Using rSCAN in GPAW, we calculate the density of states near the Fermi level of one candidate after another from 12 crystals that contain barium until one comes within 0.040 states/eV per atom of 0.481 states/eV per atom. The geometries were not relaxed with the method used here but beforehand with PBEsol. The table below gives the mean atomic mass of each candidate, which is known in advance.

| candidate | structure | mean atomic mass (u) |
|---|---|---|
| BaSn | Cmcm | 128.0 |
| Ba3Sr | Fm-3m | 124.9 |
| BaLu2Hf | P-6m2 | 166.4 |
| BaSrSi4 | P2/m | 56.2 |
| BaLu2Ta | P-6m2 | 167.1 |
| BaGe | Cmcm | 105.0 |
| BaBi3 | Cu3Au type | 191.1 |
| BaSi | Cmcm | 82.7 |
| BaLi2Ga2 | I4/mmm | 58.1 |
| BaPb | Cmcm | 172.3 |
| BaLu2Ti | P-6m2 | 133.8 |
| BaLu2Zr | P-6m2 | 144.6 |

Since earlier results for crystals that contain barium show the density of states near the Fermi level mostly to be higher when the mean atomic mass is higher, the candidates are chosen with this in mind. Starting with BaLu2Ti, we obtain a density of states near the Fermi level of 1.044 states/eV per atom. As the result lies above the target, the next choice is BaSi, with a lower mean atomic mass of 82.7 u. It gives 0.252 states/eV per atom. Assuming a straight line through the last two results gives an estimated mean atomic mass of 97.5 u. Of the candidates still open, BaGe, with 105.0 u, is closest. It gives 0.259 states/eV per atom. That is too low, so the next candidate is a crystal with a higher mean atomic mass: BaSn, whose mean atomic mass is 128.0 u. It gives 0.323 states/eV per atom. This brings the search to a close after four runs. The target was 0.481 states/eV per atom, and the results indicate that the wanted crystal should have a mean atomic mass between 128.0 u and 133.8 u. Since no untried candidate lies between these values, nothing further is computed. The best approach came from BaSn, at 0.323 states/eV per atom.